I wanted to find, among 14 crystals of three elements, one with a mean nearest-neighbour distance of 2.4894 Å give or take 0.0300 Å. Each candidate was calculated in turn with PBEsol in VASP. For each candidate I already had the mean atomic mass, shown in this table.

| candidate | mean atomic mass (u) |
|---|---|
| MoBi2O6 (Cmce) | 67.8 |
| Zr3W3Sb2 (R32) | 133.6 |
| Ti3TaN4 (Pmm2) | 47.6 |
| CuSbF4 (Cmmm) | 43.5 |
| CaSO4 (Cmcm) | 22.7 |
| TiTaRh6 (Fm-3m) | 105.8 |
| Fe2PbS3 (Cmcm) | 69.2 |
| Sr4S3O (Pm-3m) | 57.8 |
| Ge3Sn3P8 (P-6) | 58.7 |
| ZnHg4S5 (R3m) | 102.8 |
| Fe3Ni2Pt (C2/m) | 80.0 |
| Be4CdS5 (I-4m2) | 30.9 |
| Pb5Te3S2 (Fmmm) | 148.3 |
| Ca3PbS4 (Pm-3m) | 57.0 |

In earlier results for crystals of three elements, the ones with a higher mean atomic mass mostly had a larger mean nearest-neighbour distance, which is what I used here.

I began with CaSO4. Its mean nearest-neighbour distance comes out at 1.6270 Å. To bring the value up, ZnHg4S5 is chosen for its higher mean atomic mass (102.8 u). Result: 2.4731 Å. So this is the crystal I was looking for.